**Finding a crystal with a chosen band gap among crystals that contain tin**

The question here is which of 8 crystals that contain tin has a band gap of 1.105 eV, within 0.100 eV. The band gap is calculated one candidate at a time with PBE in PySCF. The geometries were taken from an earlier relaxation with PBEsol. The following table lists the candidates together with their known mean atomic mass.

| candidate | mean atomic mass (u) |
|---|---|
| Sr2HfSnO6 (P4/mbm) | 57 |
| SnS2 (Fd-3m) | 61 |
| Si6GeSn4C (P-4m2) | 61 |
| AgAu2Sn (P-6m2) | 155 |
| PtSn2 (fluorite) | 144 |
| KScSn2O6 (P4/mmm) | 42 |
| Cu3Au3Sn2 (P-6m2) | 127 |
| ZrSnO3 (R3m) | 52 |

For crystals that contain tin, previous results indicate that the band gap is mostly smaller where the mean atomic mass is higher. This trend is used to choose candidates.

1. The first candidate is ZrSnO3, and its band gap comes out as 2.776 eV.
2. The result lies above the target. We therefore move to a higher mean atomic mass and calculate PtSn2 (144 u), which yields 0.000 eV.
3. To bring the value up, we go to a lower mean atomic mass. The candidate Cu3Au3Sn2, at 127 u, gives 0.000 eV.
4. That is below the target, so we choose SnS2, whose mean atomic mass of 61 u is lower. It gives 1.124 eV.

This is the crystal that was looked for, so the search ends here.